Finding a chosen formation energy among crystals of space group Imm2

Using SevenNet 0.13.0 with SevenNet-0, the formation energy is calculated for one of 11 crystals of space group Imm2 after another, until one comes within 0.05 eV/atom of -1.55 eV/atom. Here are the candidates together with their volume per atom, as found in earlier calculations.

| candidate | volume per atom (Å³) |
|---|---|
| HfTiTaN3 | 10.75 |
| FeCoPt | 12.89 |
| Al3As2P | 22.57 |
| Al4BSbAs4 | 22.27 |
| GaIn2As3 | 27.61 |
| ZrHfRe2W2 | 18.09 |
| GaIn2Sb3 | 34.32 |
| BaRu2PbO6 | 13.14 |
| Al2Ga3Sb4As | 28.73 |
| GaIn2P3 | 24.43 |
| Zn2CdSeS2 | 23.20 |

Among crystals of space group Imm2, a larger volume per atom has mostly gone with a higher formation energy in earlier results. That is a useful guide for picking the next candidate.

1. A first calculation for FeCoPt yields a formation energy of -0.14 eV/atom.
2. That is above the target. Next comes HfTiTaN3, with a smaller volume per atom of 10.75 Å³, and it gives -1.55 eV/atom.

This crystal is within the tolerance, and the search is complete.